**A crystal with a chosen minimum direct gap from among crystals of space group P3m1**

Among 13 crystals of space group P3m1, we look for a minimum direct gap of 1.8 eV, allowing 0.1 eV. Candidates are calculated one after another with PBE in VASP. Structural relaxation was done separately, with LDA. Each candidate's mean atomic mass is already available, as shown below.

| candidate | mean atomic mass (u) |
|---|---|
| AlIn2Sb3 | 103.7 |
| Al2InSb3 | 89.0 |
| MgZn3Cd2O6 | 45.1 |
| YScAlN3 | 33.8 |
| Al4GaInN6 | 31.4 |
| In2AsP | 83.9 |
| HfSi7C8 | 29.4 |
| Pb3TeSeS | 143.4 |
| SiGe7 | 67.1 |
| AlGaSbAs | 73.3 |
| Al2AsP | 40.0 |
| Ga2AsP | 61.3 |
| Al4InBN6 | 26.5 |

We are guided by a trend from earlier results for crystals of space group P3m1: a higher mean atomic mass mostly comes with a smaller minimum direct gap. Our first calculation, for Al2InSb3, yields 1.0 eV. The value is too low, and Al2AsP, having a lower mean atomic mass of 40.0 u, is therefore examined. It gives 1.8 eV. The search ends here, since this crystal is the one that matches 1.8 eV.